Calculations with HSE06@PBE in GPAW are used to find the biaxial strain in the (010) plane for which Mg2SiGeO6 (Cc) attains a band gap of 5.306 eV, to within 0.010 eV. Prior to these calculations, the structures were relaxed with PBEsol. The settings considered here are restricted to -2.4, -1.2, 0, +1.2 and +2.4 %.

The search is begun at 0 %, where 5.262 eV is found. As the value lies below the target and one run alone does not indicate the trend, -2.4 % is tried next, giving 5.341 eV. A linear estimate from the last two runs places the target near -1.3 %. The closest setting available is -1.2 %, and it yields 5.309 eV. The target is thus reached within the tolerance, and the search was completed after three runs.